Choosing among films that contain tellurium by ionisation energy

We have 16 films that contain tellurium. We look for one with an ionisation energy of 4.28 eV, within 0.05 eV. Each candidate is calculated separately with PBEsol, using Quantum ESPRESSO 7.5. The table lists the mean nearest-neighbour distance for each candidate. These values come from earlier calculations.

\begin{tabular}{lrrr}
\hline
candidate & crystal structure & film & mean nearest-neighbour distance (Å) \\
\hline
Sb4Te3Se3(010) & C2/m & 4.1 Å & 2.64 \\
Zn2Cd2Te3Se(11-20) & – & 9 Å, Se at the surface & 2.56 \\
Sc2GeTe3Se(100) & Imm2 & 11.4 Å & 2.68 \\
Sn2TeS(010) & Cm & 6.4 Å & 2.68 \\
Cd2Hg3Te3Se2(100) & Imm2 & 4.5 Å & 2.65 \\
HgTe(10-10) & P3\_221 & 5.2 Å & 2.80 \\
InAuTe2(11-20) & R3m & 9.1 Å & 2.72 \\
MgZn2Te2Se(010) & Imm2 & 6.4 Å & 2.55 \\
BaTe(110) & rock salt & 7.4 Å & 3.42 \\
CdHgTeSe(11-20) & P3m1 & 8.9 Å & 2.65 \\
GePb4Te4Se(11-20) & R3m & 8.8 Å & 2.90 \\
Pb4TeSe3(100) & C2/m & 21.4 Å & 2.95 \\
ZnSnTeC(11-20) & R3m & 3.8 Å & 2.17 \\
SrTe(110) & rock salt & 9.4 Å & 3.20 \\
Hg2TeS(11-20) & R3m & 4.4 Å & 2.55 \\
Hg5Te3Se2(11-20) & R3m & 4.5 Å & 2.66 \\
\hline
\end{tabular}

Among films that contain tellurium, a larger mean nearest-neighbour distance mostly goes with a lower ionisation energy. This is known from earlier results, and it guides our choice. The first candidate is Sc2GeTe3Se(100). Its ionisation energy comes out as 4.74 eV. This is too high. So we pick a crystal with a larger mean nearest-neighbour distance: GePb4Te4Se(11-20), with 2.90 Å. It gives 4.75 eV. The value for GePb4Te4Se(11-20) went away from the target. The mean nearest-neighbour distance is clearly not the only factor. The search continues. We are too high. A crystal with a larger mean nearest-neighbour distance should help. SrTe(110) has 3.20 Å and gives 4.26 eV. So this is the crystal we wanted. The search took three runs.